**Finding the share of As replaced by P that gives Al2SbAs (R3m) a chosen density**

At which share of As replaced by P does the density of Al2SbAs (R3m) reach 4.00 g/cm³, within 0.03 g/cm³? Calculations with PBEsol in GPAW answer this. The available settings are 0, 33.3, 66.7 and 100 %, and no others can be run.

The search starts at 100 %. The result is 3.50 g/cm³. The result of the first run, taken at an end of the available settings, is too low. This leaves the settings on one side only. With 66.7 %, the calculation gives 3.67 g/cm³.

By a linear estimate from the last two runs, the target lies at about 2 %. The next run uses the nearest setting, 0 %, and gives 4.01 g/cm³. That meets the target within the tolerance, so the search finishes with three runs.